This memo tracks a search over 8 point defects in crystals that contain phosphorus. Target change in volume per atom: -0.71 %, within 0.10 %. Runs use GAM in VASP, one crystal at a time. From earlier calculations, the distance to the site's neighbours of every candidate is known. It is listed below.

| candidate | crystal structure | defect | mean distance to neighbours (Å) |
|---|---|---|---|
| ZnSnP2 | I-42d | Mo-doped, cell of 40 atoms | 2.377 |
| ZnCdSi2P4 | I-4 | Au-doped, cell of 40 atoms | 2.455 |
| ZnP2 | Pna2_1 | As-doped, cell of 24 atoms | 2.396 |
| Al4In4AsP7 | P2 | S-doped, cell of 32 atoms | 2.576 |
| InP | rock salt | Sn-doped, cell of 54 atoms | 3.086 |
| BP | wurtzite | Sb-doped, cell of 72 atoms | 2.147 |
| CdSnP2 | I-42d | Ge-doped, cell of 40 atoms | 2.368 |
| Ga3InAs2P2 | R3m | Se-doped, cell of 32 atoms | 2.705 |

Earlier results on point defects in crystals that contain phosphorus are used here. In that group, the change in volume per atom is mostly larger where the distance to the site's neighbours is larger.

We start with Ge-doped CdSnP2. Result: -1.21 %.

The value falls short. A crystal with a larger distance to the site's neighbours should help. Au-doped ZnCdSi2P4, at 2.455 Å, gives -0.76 %.

That matches the target of -0.71 %. This is the crystal sought.